### Which biaxial strain in the (10-10) plane gives MgO (wurtzite) the density we want?

For MgO (wurtzite), the aim is a density of 2.81 g/cm³, within 0.01 g/cm³. The question is what biaxial strain in the (10-10) plane gets there, and PBE calculations in VASP answer it. Here the choice is restricted: a run can be set up at -2, -1, 0, +1 and +2 %, but nowhere else.

A first calculation is made at +2 %. It returns 2.70 g/cm³. The result so far is too low, and physics points the way: stretching a crystal usually lowers its density. Moving accordingly to 0 % gives 2.76 g/cm³. A linear estimate puts the target at about -1.7 %. With -2 % as the closest available setting, the calculation returns 2.81 g/cm³. This lands close enough to the target of 2.81 g/cm³, and the search stops there.